## Screening of crystals that contain indium by effective electron mass

Calculations with r2SCAN in VASP 6.6.1 were made, one candidate at a time, to find which of 10 crystals that contain indium had an effective electron mass of 0.41 mₑ within 0.01 mₑ. The crystal structures had been relaxed with PBEsol beforehand. For each candidate the band gap was known from earlier calculations, as listed in the following table.

```
candidate	structure	band gap (eV)
ScInO3	Cm	3.3
InBSbP	P3m1	0.4
Cs2InTlH6	Fm-3m	0.4
AlGaIn4N6	Cm	0.8
ScInO3	R-3	3.6
CsInBrCl	P4mm	3.0
MgIn2GeN4	I-4	1.3
ZnIn2Se4	Aem2	1.4
Sc2GaInN4	R-3m	2.1
InPO4	P3_121	3.8
```

Previous results for crystals that contain indium indicated that the effective electron mass mostly rose with the band gap, those with a larger band gap having a larger effective electron mass. The search followed this. The search began with ScInO3 (R-3), which gave 0.45 mₑ. Being too high, the result pointed to a smaller band gap. ScInO3 (Cm) (3.3 eV) was calculated next and gave 0.40 mₑ. This crystal met the target within the tolerance, so the search ended here.